Target: in-plane stress of NbWS4 (P-6m2) equal to −2.729 GPa, tolerance 0.300 GPa. Variable: biaxial strain in the (0001) plane. Method: PBE+D3(BJ). Program: VASP. Runs are available only at the following settings: -1, -0.5, +0.5 and +1 %.

The initial calculation at +0.5 % yields 1.339 GPa.

As more stretching needs more tensile stress, a value that is too high indicates on which side to continue. The next run uses −1 % and yields −2.829 GPa. The result agrees with the target of −2.729 GPa within the tolerance. The search is complete after two runs.